In this example we search 8 crystals of space group Cmc2_1 that contain nitrogen for a minimum optical phonon frequency of 152 cm⁻¹, allowing 4 cm⁻¹, and we calculate the minimum optical phonon frequency of one candidate at a time with PBEsol in Quantum ESPRESSO.

The table below lists the mean atomic mass of every candidate, which is known in advance.

```
candidate  mean atomic mass (u)
Si2N2O                       20
CsLaCdN2                     82
LiSi2N3                      18
NaSi2N3                      20
Ti2N2O                       28
Sc2AlN3                      26
AlGa2N3                      35
Ge2N2O                       38
```

Since earlier results for crystals of space group Cmc2_1 that contain nitrogen mostly pair a higher mean atomic mass with a lower minimum optical phonon frequency, we can use the mean atomic mass to steer the search among these candidates.

1. For the first candidate, Sc2AlN3, the minimum optical phonon frequency comes to 215 cm⁻¹.
2. As the last result is too high, we pick Ge2N2O, whose mean atomic mass of 38 u is higher, and find 136 cm⁻¹.
3. By a linear estimate from the last two results, the target should lie at a mean atomic mass of about 36 u. The candidate left that comes nearest is AlGa2N3, with 35 u, and its result is 151 cm⁻¹.

Since this is within the tolerance of the target, this crystal is the one we were looking for.